### Adjusting biaxial strain in the (0001) plane to reach a chosen mean nearest-neighbour distance in Cd4Te3Se (P3m1)

Which biaxial strain in the (0001) plane brings the mean nearest-neighbour distance of Cd4Te3Se (P3m1) to 2.7655 Å, within 0.0020 Å? Calculations with PET-OMAD-S, done in UPET, settle this. Only the settings -2, -1, 0, +1 and +2 % can be computed.

Start at 0 %. The run gives 2.7437 Å.

The value so far is too low. Since stretching a crystal usually moves its atoms apart, the next setting is +2 %. It gives 2.7650 Å. The target 2.7655 Å is met within the tolerance. The search ends here.